## Finding a crystal with a set Fermi velocity among crystals of space group P2/m

Candidates: 10 crystals of space group P2/m. Target Fermi velocity: 2.916 ×10⁵ m/s, within 0.090 ×10⁵ m/s. Method: PBEsol in VASP, one candidate at a time. Earlier calculations supply the volume per atom for each candidate. The table below gives them.

| candidate | volume per atom (Å³) |
|---|---|
| FeCo2Ni | 10.6 |
| Fe2NiPt | 12.2 |
| Co2PtRh | 13.0 |
| TiTaMo2 | 15.9 |
| FeCo2Pt | 12.0 |
| MnFeCoNi | 10.4 |
| Al2CuRh | 13.5 |
| Ni2PdPt | 12.8 |
| Ta3Mo | 17.0 |
| FeCo2Pd | 11.8 |

Among crystals of space group P2/m, a larger volume per atom mostly goes with a higher Fermi velocity. Earlier results show this. The choice of candidate follows it.

First up: FeCo2Pd, with a calculated Fermi velocity of 3.033 ×10⁵ m/s. That is too high. The next candidate has a smaller volume per atom: FeCo2Ni, at 10.6 Å³. It gives 2.984 ×10⁵ m/s. The result for FeCo2Ni is 2.984 ×10⁵ m/s, which meets the target. The search is done.